Picking one of the crystals that contain nickel by its shear modulus

Out of 14 crystals that contain nickel, we wanted the one whose shear modulus is 53.17 GPa, give or take 0.90 GPa. Each candidate was calculated in turn with EAM, using LAMMPS 22 Jul 2025. From earlier calculations, the volume per atom of each candidate is already known:

```
candidate,structure,volume per atom (Å³)
CoNiPdPt,P2/m,12.9
Fe2NiPt,I4/mmm,11.8
Fe2CoNi2Pd2Pt,Pmmm,12.6
Fe8Co7Ni,P4/mmm,11.4
Fe3Ni3Pt,R3m,11.7
FeCo2Ni,P-6m2,11.1
Fe3CoNi5Pt3,Pmm2,11.7
NiAg3,Cu3Au type,15.9
CoNiPd,P3m1,12.6
AlNi2W,Heusler,13.7
NiAg9,P-6m2,16.7
CoNiCuPt,P4mm,12.0
Ni2AgAu,P2/m,14.4
Fe4Ni7Pt5,P-4m2,11.9
```

For crystals that contain nickel, earlier results suggest a trend: the volume per atom and the shear modulus tend to move in opposite directions, so those with a larger volume per atom mostly have a lower shear modulus. This guides which one to pick.

For the first run I took CoNiCuPt, and the result is 56.59 GPa.

This is more than the target, which points toward a larger volume per atom. Fe2CoNi2Pd2Pt, with 12.6 Å³, gives 52.71 GPa.

That is close enough to 53.17 GPa, so the search stops with this crystal.